The aim is to find, among 10 films that contain oxygen, a crystal whose ionisation energy is 5.55 eV to within 0.10 eV. Candidates are calculated one after another using HSEsol in the unnamed code. The crystal structures had been relaxed beforehand with r2SCAN. For each candidate, the band gap has already been calculated. These values are as follows.

```
candidate          crystal structure    film  band gap (eV)
MgZn4O5(100)                    C2/m  13.0 Å          1.121
CdO(001)                    P4_2/mnm   7.2 Å          1.764
Cs2O(11-20)                     R-3m   4.1 Å          1.669
MgTiO3(0001)                     R-3   9.2 Å          5.331
MgZnO2(010)                     C2/m   7.5 Å          2.370
ThSiO4(110)                 I4_1/amd  10.1 Å          5.762
TaVO5(010)                    P2_1/m   3.7 Å          3.424
NaIO4(001)                    I4_1/a   5.7 Å          4.358
Mg3Zn2CdO6(10-10)               P31m  10.0 Å          3.297
LiNbO3(001)                     C2/c  19.6 Å          4.110
```

In earlier results for films that contain oxygen, the band gap and the ionisation energy mostly rise together, so that a larger band gap tends to accompany a higher ionisation energy. This informs the choice of candidate. For the first candidate, NaIO4(001), the ionisation energy comes out as 9.55 eV. Since the value exceeds the target, the next candidate has a smaller band gap. This is Cs2O(11-20) (1.669 eV), which yields 2.59 eV. Drawing a straight line through the last two points gives a band gap of approximately 2.813 eV. Among the candidates not yet calculated, MgZnO2(010) (2.370 eV) is nearest, and it gives 5.64 eV. With this result inside the tolerance, the crystal is identified and the search stops.